We want to find the biaxial strain in the (001) plane at which K2LiVS4 (Fddd) has a strain normal to the plane of −0.713 %, to within 0.100 %. The calculations use PBEsol in VASP. Keep in mind that the runs are limited to -2, -1, +1 and +2 %.

The first run, at −1 %, gives 0.661 %. So far the result is too high. We know that a crystal that is stretched in a plane usually gets thinner across it. That points us to +2 %, and this run gives −1.276 %. Going by a straight line through the two latest runs, the target sits at about +1.1 %. We run at +1 % and obtain −0.645 %. This lands close enough to −0.713 %, and we stop.